Search for the biaxial strain in its plane at which Bi3SbTe6 (single layer) reaches a target band gap

The target is a band gap of 0.86 eV for Bi3SbTe6 (single layer), with an accepted deviation of 0.03 eV. The required biaxial strain in its plane is found from a series of PBE+D3(BJ) calculations in CP2K 2026.2. Only the settings -3, -1.5, 0, +1.5 and +3 % are available for runs.

Starting at −1.5 %, the first result is 0.98 eV.

Because a single run gives no indication of how the setting should be changed to lower the value, a second run is performed at −3 %. The result is 1.08 eV.

From a linear estimate based on the last two results, the target is expected near +0.3 %. The closest setting that can be used is 0 %, where 0.86 eV is obtained.

This is within the tolerance around the target of 0.86 eV, and the search is ended after three runs.